Calculations with VASP at the PBE+D3(BJ) level are applied to 12 films with (100) faces that contain oxygen, one at a time, to find a crystal whose electron affinity is 2.285 eV within 0.100 eV. The geometries entering these calculations stem from an earlier relaxation with PBEsol. For each of the candidates, the band gap has already been calculated in earlier work, and these values are collected in the table below.

```
candidate,crystal structure,film,band gap (eV)
SiGeN2O(100),P2_1,9.6 Å,2.82
GeO2(100),rutile,11.1 Å,2.13
SiO2(100),P4_12_12,7.5 Å,5.71
AlInO3(100),C2/m,18.9 Å,2.62
MgGe3SnO8(100),–,"10 Å, Sn at the surface",3.39
Li3SbO4(100),I4/mmm,10.4 Å,1.78
Bi2SO2(100),I4/mmm,7.6 Å,1.72
AlPO4(100),I-4,10.1 Å,3.91
MgZnGe3O8(100),–,"10 Å, Zn at the surface",3.14
Mg2Ge3O8(100),–,"10 Å, Mg at the surface",3.20
BeO(100),P4_2/mnm,11.5 Å,5.84
SiGeO4(100),Cmmm,12.1 Å,2.88
```

The choice of candidates was guided by earlier results for films with (100) faces that contain oxygen, in which a larger band gap is mostly accompanied by a smaller electron affinity.

The first calculation, for BeO(100), returns 1.087 eV. As the result falls short of the target, the search turns to a crystal with a smaller band gap, namely AlPO4(100) (3.91 eV), and obtains 4.497 eV. As the result exceeds the target, the search turns to a crystal with a larger band gap, namely SiO2(100) (5.71 eV), and obtains 2.309 eV. This value matches the target of 2.285 eV within the tolerance, so this crystal is the one sought.